## Isotropic strain needed for a target energy above the undeformed crystal in Cu3SbS4 (I-42m)

Task: find the isotropic strain at which the energy above the undeformed crystal of Cu3SbS4 (I-42m) reaches 10 meV/atom, within 2 meV/atom. Calculations with PBEsol in the unnamed plane-wave code. Runs are available only at +0.75, +1.5, +2.25 and +3 %.

First run at +3 % gives 35 meV/atom. +2.25 % was chosen next because the energy rises as the crystal is deformed further and the value so far is too high. It gives 20 meV/atom.

Continue further, to +0.75 %: 2 meV/atom. Bracketed by +0.75 % and +2.25 %. Run at +1.5 %, in between: 9 meV/atom. That meets the tolerance. No further runs needed.